I ask at which pressure the mean nearest-neighbour distance of Y4Sb2Te3 (P-43m) reaches 2.90 Å, within 0.01 Å, and answer this with r2SCAN calculations in the unnamed code. Calculations were feasible at 0, 2, 4 and 8 GPa and at no other setting.

My first run, at 2 GPa, gives 3.00 Å. At this point my result was too high. It is known that pressure usually brings the atoms closer together, so the next setting I chose was 4 GPa, and it yielded 2.98 Å.

The last step went in the right direction but not far enough, so I continue to 8 GPa. This gives 2.90 Å. This matches the target of 2.90 Å within the tolerance, so I stopped the search after three runs.